**The lattice parameter a of IrSn2 (fluorite) as a function of share of Sn replaced by Sb**

We search for the share of Sn replaced by Sb that brings the lattice parameter a of IrSn2 (fluorite) to 6.3554 Å within 0.0005 Å, using PBEsol in VASP 6.6.1. Runs are available at 0, 6.25, 12.5 and 25 % and at no other setting.

At 25 %, the first calculation yields 6.3589 Å. The opening run at the edge of the range returns a value above the target. That leaves settings on one side only, and 12.5 % comes next, with a result of 6.3556 Å. The run at 12.5 % gives 6.3556 Å, which meets the target of 6.3554 Å. The search takes two runs.